Among 13 crystals with the cubic perovskite structure that contain oxygen, a crystal with a bulk modulus of 113 GPa, within 4 GPa, was sought by calculating the bulk modulus of one candidate after another with PBEsol in GPAW.

The mean nearest-neighbour distance of each candidate is known from earlier calculations and is listed in the following table.

```
candidate  mean nearest-neighbour distance (Å)
SnPbO3                                   2.202
MgTiO3                                   2.062
AlInO3                                   1.996
BaSiO3                                   2.054
SrPbO3                                   2.286
SrFeO3                                   2.061
TiGeO3                                   2.080
CaTiO3                                   2.084
TlBiO3                                   2.293
SnSiO3                                   1.992
HfGeO3                                   2.205
HfPbO3                                   2.234
SrSiO3                                   1.984
```

The choice was guided by earlier results for crystals with the cubic perovskite structure that contain oxygen, in which a larger mean nearest-neighbour distance usually accompanied a lower bulk modulus.

The first candidate is BaSiO3, whose bulk modulus comes out as 199 GPa.

As the value is above the target, TlBiO3 is chosen next for its larger mean nearest-neighbour distance of 2.293 Å, and it gives 115 GPa.

Its result meets the target of 113 GPa within the tolerance, which identifies it as the crystal sought.